## Screening crystals of space group R3m that contain sulfur for a target band gap

We are looking for a crystal among 11 crystals of space group R3m that contain sulfur whose band gap is 2.214 eV, to within 0.100 eV. Each candidate is calculated with HSE06 in VASP 6.6.1, one after the other. The crystal structures were relaxed beforehand with r2SCAN, a different method from the one used for these values. The candidates and their known mean atomic mass are listed in the table.

| candidate | mean atomic mass (u) |
|---|---|
| Cd4Te2SeS | 102.0 |
| AgSbS2 | 73.4 |
| Zn3Cd2SeS4 | 62.8 |
| Mg4CdSe2S3 | 46.4 |
| Zn3CdSe2S2 | 66.3 |
| CdPbTeS | 119.8 |
| ZnCdSeS | 72.2 |
| Sc4ZnAs4S | 57.7 |
| Mg2Zn3TeS4 | 50.1 |
| CdGeTeS | 86.2 |
| ZnS | 48.7 |

Within crystals of space group R3m that contain sulfur, earlier results link a higher mean atomic mass to a smaller band gap in most cases. This relation shapes the choice of candidates.

1. The first candidate is CdGeTeS, and its band gap comes out as 0.606 eV.
2. Too low. We therefore moved to a lower mean atomic mass and took Mg4CdSe2S3, with 46.4 u. It yields 3.273 eV.
3. Drawing a straight line through the last two results, we expect the target at a mean atomic mass of roughly 62.2 u. Zn3Cd2SeS4, with 62.8 u, is the nearest remaining candidate and gives 2.345 eV.
4. A straight line through the last two results puts the target at a mean atomic mass of about 65.1 u. Of the remaining candidates, Zn3CdSe2S2 (66.3 u) comes nearest, and it gives 2.385 eV.
5. Against the rule of thumb, Zn3CdSe2S2 takes us further from the target. Clearly the mean atomic mass is not the only factor. Since the value is too high, we picked ZnCdSeS, which has a higher mean atomic mass of 72.2 u. The result is 2.202 eV.

This crystal is the one we were looking for, so the search stops here.